## Finding the share of Sb replaced by P at which GaSb (zinc blende) attains a target volume per atom

The question here is at which share of Sb replaced by P the volume per atom of GaSb (zinc blende) reaches 24.08 Å³, within 0.40 Å³. I answered it with r2SCAN+D4 calculations in VASP 6.6.1. Only a fixed set of settings could be run, namely 0, 25, 50, 75 and 100 %.

The starting point was 0 %, where the value came out as 28.47 Å³. Since the first result, taken at the outermost setting, was too high, only one direction was left to explore. The next run used 25 % and returned 26.12 Å³. The last two runs, joined by a straight line, point to about 47 %. I therefore calculated at 50 % and obtained 24.01 Å³. This meets the target: at 50 %, the value is 24.01 Å³. The search took three runs.